**Finding the biaxial strain in the (001) plane that gives AlB2PN2 (I-4m2) a chosen volume per atom**

Here the biaxial strain in the (001) plane serves as the setting to be tuned. The goal is a volume per atom of 9.158 Å³ for AlB2PN2 (I-4m2), within 0.030 Å³, as calculated with PBEsol in VASP 6.6.1. The calculations are available only at the following settings: -2.4, -1.2, 0, +1.2 and +2.4 %.

At 0 %, the result is 9.301 Å³.

The last result was too high. The correction follows from the fact that stretching a crystal usually gives it more volume. The next run was made at -1.2 %. This gave 9.153 Å³.

The result meets the target of 9.158 Å³ within the tolerance. No further run is needed, and the search ends after two runs.

Between the runs, the value 9.158 Å³ is crossed at about -1.16 %, according to interpolation.